**The band gap across crystals that contain magnesium and the crystal closest to a target**

We are looking among 13 crystals that contain magnesium for one with a band gap of 1.91 eV, give or take 0.20 eV. Each candidate is calculated separately with HSE03 in VASP. The crystal structures were relaxed beforehand with r2SCAN, a different method from the one used here.

The mean atomic mass of each candidate is already known and listed here.

| candidate | structure | mean atomic mass (u) |
|---|---|---|
| LuMg2TaO6 | P4/mmm | 50 |
| Sr2MgPb2O7 | P-42_1m | 60 |
| Mg2TiSiO6 | Cm | 22 |
| MgBi2O6 | P4_2/mnm | 60 |
| Mg2SeS | R3m | 40 |
| MgSnN2 | P3m1 | 43 |
| MgCdTe2 | R3m | 98 |
| SrMgC2O6 | Pmc2_1 | 23 |
| Sr2CaMgC4O12 | Pm | 24 |
| Mg4Cd3O7 | Imm2 | 39 |
| MgSiN2 | P3m1 | 20 |
| MgHg4Te4Se | I-4 | 142 |
| MgCo2O4 | Pmmn | 29 |

Among crystals that contain magnesium, a higher mean atomic mass has mostly gone with a smaller band gap in earlier results. That guides which candidate we try. First up is Mg2TiSiO6, which gives 4.93 eV. Since that is too high, we choose Sr2MgPb2O7, with a higher mean atomic mass of 60 u, and obtain 2.61 eV. Above the target, so a higher mean atomic mass is next: MgCdTe2 with 98 u. Result: 1.92 eV. That is close enough to 1.91 eV. This crystal is the answer, and the search took three runs.